One of 10 crystals that contain lead with a minimum direct gap of 2.5 eV, within a tolerance of 0.1 eV, is sought. The candidates are calculated in turn with PBE, using GPAW. Relaxation of the crystal structures had been carried out with r2SCAN before the present calculations were made. The table below lists the known mean atomic mass of each candidate.

| candidate | structure | mean atomic mass (u) |
|---|---|---|
| ZrTi2Pb3O9 | Pmm2 | 63.5 |
| V2Pb3O8 | C2 | 65.5 |
| PbSbAsO6 | P312 | 55.5 |
| Pb2CBr2O3 | P4/mbm | 79.3 |
| Pb3TeSe2 | P-3m1 | 151.2 |
| PbSe | rock salt | 143.1 |
| SnPb2Te2Se | Cm | 144.5 |
| HfTiPb2O6 | Amm2 | 73.7 |
| Ba2TiPbO6 | P4/mmm | 62.6 |
| PbHCl | P4/nmm | 81.2 |

For crystals that contain lead, a higher mean atomic mass has mostly been found to go with a smaller minimum direct gap in earlier results, and the choice of the next candidate is guided accordingly.

The first candidate is ZrTi2Pb3O9, for which a minimum direct gap of 2.3 eV is obtained. This result is too low, so a crystal with a lower mean atomic mass is taken next: PbSbAsO6, with a mean atomic mass of 55.5 u. It gives 2.5 eV. The target of 2.5 eV is met within the tolerance, and the search among the crystals ends here.